# Searching crystals of three elements for a chosen band gap

The question here is which of 9 crystals of three elements has a band gap of 4.9 eV, within 0.2 eV. The band gap is calculated one candidate at a time with HSE06 in VASP. The crystal structures used here had been relaxed beforehand with a different method, PBEsol.

For every candidate, the mean atomic mass is already available, as shown below.

| candidate | structure | mean atomic mass (u) |
|---|---|---|
| Si3SnO8 | P3m1 | 28 |
| GaInN2 | P3m1 | 53 |
| CsS3Cl | R3m | 53 |
| La4SbP3 | Pm-3m | 96 |
| Cd4HgTe5 | R3m | 129 |
| Cd3HgTe4 | Cm | 131 |
| Na3TaS4 | P-43m | 47 |
| Nd2NiO4 | I4/mmm | 59 |
| ZrTiO4 | Pc | 34 |

Among crystals of three elements, the band gap has mostly been found to decrease as the mean atomic mass becomes higher in earlier results, so this helped decide which candidate to try next.

1. For the first candidate, CsS3Cl, the calculated band gap is 2.9 eV.
2. The result lies below the target, so Si3SnO8 is tried next, as its mean atomic mass is lower (28 u). It gives 5.0 eV.

With this value inside the tolerance, this crystal is the one that was looked for.